Crystals of three elements screened for a target bulk modulus

Target: bulk modulus of 318 GPa, within 10 GPa, among 13 crystals of three elements. Method PBE, program Quantum ESPRESSO, one candidate per run. For reference, the volume per atom of each candidate, known from previous calculations, is tabulated here.

```
candidate              volume per atom (Å³)
TiNiGe (half-Heusler)                  15.2
La2Se2S (P-6m2)                        35.2
Nb2CO (P-6m2)                          11.4
TaNbN2 (Imm2)                          10.9
Ca3GeAs (Pm-3m)                        33.2
K2ReCl6 (Fm-3m)                        28.3
Na4Br3F (Pm-3m)                        24.8
ZrSiC2 (P3m1)                          13.4
LiAlC (P6_3/mmc)                       12.1
GaInAs2 (P3m1)                         26.7
KSrCl3 (P4/mbm)                        33.9
InBiN2 (P4/mmm)                        15.3
ScIn3N4 (Pm-3m)                        12.7
```

Earlier results for crystals of three elements show that those with a larger volume per atom mostly have a lower bulk modulus. This trend, which holds for crystals of three elements, was used to guide the choice.

1. For Nb2CO, taken first, the bulk modulus is found to be 267 GPa.
2. Too low. Next is TaNbN2, whose volume per atom is smaller (10.9 Å³). Result: 325 GPa.

This matches the target within the tolerance, and the search ends with this crystal.